# Matching a target minimum direct gap within crystals that contain germanium

This entry searches 9 crystals that contain germanium for one whose minimum direct gap is 1.4 eV to within 0.1 eV. Candidates are calculated one after another with PBE, using SIESTA 5.4.2. All structures were first relaxed with rev-vdW-DF2, and the properties were then calculated on those geometries.

The following table lists the candidates with the mean atomic mass of each, taken as known.

| candidate | structure | mean atomic mass (u) |
|---|---|---|
| Ge2Bi2Te5 | R3m | 133.47 |
| Ge2IN | Pmn2_1 | 71.54 |
| GePb7O8 | Cm | 103.19 |
| GeBiSb3S7 | P3m1 | 72.61 |
| Sc2Ge2S5 | P-3m1 | 43.94 |
| GeBiSb3Te7 | P3m1 | 128.34 |
| Ge2SeS | P2_1/m | 64.07 |
| MgGeO2 | P4mm | 32.23 |
| Ge2PBr | Pmn2_1 | 64.03 |

For crystals that contain germanium, earlier calculations indicate that where the mean atomic mass is higher, the minimum direct gap is mostly smaller. This trend steers the search.

Starting with GeBiSb3S7, the calculation gives 0.4 eV. Since the result lies below the target, the next candidate should have a lower mean atomic mass. The crystal MgGeO2, with 32.23 u, gives 2.1 eV. By a linear estimate from the last two results, the target corresponds to a mean atomic mass near 48.86 u. The closest remaining candidate is Sc2Ge2S5 (43.94 u), which yields 0.9 eV. The search ends here without a match. Taken together, the results so far and the rule that guided the search place the mean atomic mass of the wanted crystal between 32.23 u and 43.94 u, yet none of the untried candidates falls in that range. The closest value found was that of Sc2Ge2S5, at 0.9 eV.